### Finding the strain along [110] under uniaxial stress that gives Ba3Ti2TaO9 (P4/mmm) the wanted volume per atom

The task here is to find the strain along [110] under uniaxial stress at which Ba3Ti2TaO9 (P4/mmm) has a volume per atom of 13.644 Å³, allowing 0.020 Å³ either way. The calculations use PBE in VASP. The settings at which I am able to carry out runs are -3, -1.5, 0, +1.5 and +3 %.

At 0 % the calculation gives 13.550 Å³. My result is too low at this point. Since stretching a crystal usually gives it more volume, the next setting should be +1.5 %. It gives 13.648 Å³. The result is close enough to the target, so I end the search after two runs.